PBE calculations in the unnamed plane-wave code, one candidate at a time, seek a formation energy of -2.176 eV/atom (within 0.080 eV/atom) among 11 crystals that contain indium.

Each candidate's mean atomic mass is known beforehand and listed below.

| candidate | mean atomic mass (u) |
|---|---|
| La2InNiSb4 (P-4m2) | 117.3 |
| Ca2TaInO6 (P4/mmm) | 47.2 |
| Ga3InSb4 (R3m) | 101.4 |
| GaIn3S6 (R3) | 60.7 |
| AlGaIn3As3N2 (Cm) | 69.4 |
| NaScInHg (P4/nmm) | 95.8 |
| InB3O6 (C2) | 24.3 |
| Ga2InB3P3N3 (P31m) | 35.1 |
| Sc4Al3InN8 (C2/m) | 30.5 |
| LiIn2Ag2 (R-3m) | 90.5 |
| Y2InTl5 (I4/mmm) | 164.3 |

Among crystals that contain indium, those with a higher mean atomic mass have mostly had a higher formation energy in earlier results, and the choice of candidates follows this.

For AlGaIn3As3N2, the first candidate, the formation energy is -0.140 eV/atom. Too high, hence a lower mean atomic mass. InB3O6, at 24.3 u, gives -2.188 eV/atom. The result is within the tolerance, and this crystal is the one sought.